Target: a Debye temperature of 276.95 K ± 10.00 K, sought among 13 crystals of four elements. Each candidate is a separate MACE-MPA-0 calculation in MACE. Known values of mean atomic mass for all candidates:

| candidate | structure | mean atomic mass (u) |
|---|---|---|
| K4ZnCd3O6 | P1 | 46.8 |
| Al5Ni2Cu2Ir | Cm | 57.2 |
| Al3In2As4P | Imm2 | 64.1 |
| FeCo4CuS8 | F-43m | 43.7 |
| BaSrSb4O12 | P2/m | 50.2 |
| Ga3SbAsP | P3m1 | 72.8 |
| SrAu2SnO4 | P-3m1 | 83.0 |
| ZrVSiC | P4/mmm | 45.6 |
| TaAlCoRh | P4mm | 92.4 |
| Hf2TiNiSi4 | Pm | 72.0 |
| InAgTeSe | Pc | 107.3 |
| GaB2As2P | P3m1 | 45.4 |
| Cu2HgGeS4 | P1 | 66.1 |

Earlier results for crystals of four elements show that those with a higher mean atomic mass mostly have a lower Debye temperature, and this guided the choice of candidates.

ZrVSiC is calculated first and gives 474.41 K.

The value is above the target, so SrAu2SnO4 is chosen for its higher mean atomic mass of 83.0 u. Its result is 194.97 K.

On a linear estimate the target corresponds to a mean atomic mass of about 72.0 u. Among those left, Hf2TiNiSi4 lies closest with 72.0 u. Its result is 354.33 K.

Draw a straight line through the last two results. It reaches the target near a mean atomic mass of 77.3 u. The closest remaining candidate is Ga3SbAsP (72.8 u), and it gives 281.01 K.

The search ends with this crystal, whose result is within the tolerance.